Which of the 9 films that contain sulfur reaches a work function of 5.4 eV, within 0.1 eV? We answer this by calculating candidates one at a time with PBEsol in VASP.

Earlier calculations already give the mean nearest-neighbour distance for every candidate. These values are collected here.

| candidate | crystal structure | film | mean nearest-neighbour distance (Å) |
|---|---|---|---|
| LaS(001) | rock salt | 11.6 Å | 2.83 |
| Ni3Se2S(11-20) | – | 10 Å, S at the surface | 2.28 |
| InAgTeS(11-20) | R3m | 5.9 Å | 2.62 |
| NbPS(001) | Immm | 11.9 Å | 2.44 |
| SmS(001) | rock salt | 5.7 Å | 2.82 |
| NiS(10-10) | NiAs type | 8.8 Å | 2.30 |
| Hf3Sb2S3(10-10) | P-62m | 18.8 Å | 2.55 |
| Ni4Te3S(10-10) | – | 14 Å, S at the surface | 2.53 |
| KNbS2(11-20) | P6_3/mmc | 3.4 Å | 2.62 |

Within films that contain sulfur, earlier results link a larger mean nearest-neighbour distance to a smaller work function in most cases. This relation shapes the choice of candidates.

A first run for SmS(001) yields 2.5 eV.

Too low. We therefore moved to a smaller mean nearest-neighbour distance and took NiS(10-10), with 2.30 Å. It yields 5.4 eV.

This crystal is the one we were looking for, so the search stops here.